Biaxial strain in the (001) plane as a control on the strain normal to the plane of Al4GaP5 (I-4m2)

Which biaxial strain in the (001) plane gives Al4GaP5 (I-4m2) a strain normal to the plane of 0.96 %, within 0.10 %, is the question here, and calculations with AM05 in SIESTA settle it. We restrict the runs to -1, -0.5, +0.5 and +1 %, and no intermediate settings are computed.

The search starts at +1 %, where the result is -0.98 %. The value so far is too low. Since a crystal that is stretched in a plane usually gets thinner across it, the search moves to -0.5 %, which gives 0.48 %. A linear estimate places the target at about -0.99 %. Taking the nearest available setting, -1 %, we obtain 0.96 %. With this result inside the tolerance, the search concludes.